# Searching crystals of space group R-3m for a crystal with the longitudinal speed of sound I need

Out of 10 crystals of space group R-3m, which one has a longitudinal speed of sound of 2.2 km/s within 0.2 km/s? Candidates are calculated one at a time with PBE in the unnamed code to answer this. The candidates and their volumes per atom, as obtained in earlier calculations, are as follows:

```
candidate	volume per atom (Å³)
InPb	30.0
ZrMoN2	11.1
La4Zr3HfO14	14.5
RuMoN2	9.9
Sc3InN4	11.9
Ge2SeS	21.4
ScInN2	12.2
TaW6Mo	16.3
Cu3AgO2	14.7
Ni3SnPbS2	17.6
```

For crystals of space group R-3m, earlier results show that the longitudinal speed of sound is mostly lower where the volume per atom is larger, so the search follows that trend.

First up is RuMoN2, with a result of 6.7 km/s.

The result is too high, so a crystal whose volume per atom is larger comes next. That is Ge2SeS (21.4 Å³), which gives 4.9 km/s.

As the result lies above the target, the search continues with InPb, where the volume per atom is larger at 30.0 Å³, and obtains 2.3 km/s.

Since this meets the target value 2.2 km/s, the search is finished.